revPBE calculations in VASP 6.6.1 locate the volume per atom that gives Cd (Pm-3m) a pressure of 3 GPa, within 1 GPa. We can run calculations only at 25.952, 28.208, 30.465 and 31.593 Å³.

At 30.465 Å³, the first run yields −1 GPa. The current result is too low, and a smaller volume means a higher pressure. The search therefore tries 25.952 Å³ next and obtains 3 GPa. That result meets the tolerance, and the search ends after two runs.